Determination of the pressure that gives CaF2 (fluorite) a specified minimum optical phonon frequency

The question considered here is the pressure at which CaF2 (fluorite) attains a minimum optical phonon frequency of 304.90 cm⁻¹, with a tolerance of 6.00 cm⁻¹. Calculations with PBEsol, carried out in VASP, are used to answer it. Calculations are available only at 0, 5, 10 and 20 GPa.

A first calculation at 20 GPa yields 367.42 cm⁻¹. A value that is too high at the very edge of the range leaves only one direction open. Accordingly, 5 GPa is tried next, with a result of 289.67 cm⁻¹. A straight line through the last two runs reaches the target at about 7.9 GPa. The nearest available setting lies at 10 GPa, where the result is 319.09 cm⁻¹. The target of 304.90 cm⁻¹ lies between the results for 5 GPa and 10 GPa, which are neighbouring settings, but neither result is within the tolerance. The closer of the two is 10 GPa, with 319.09 cm⁻¹. Linear interpolation between the two results reaches the target at about 7.6 GPa.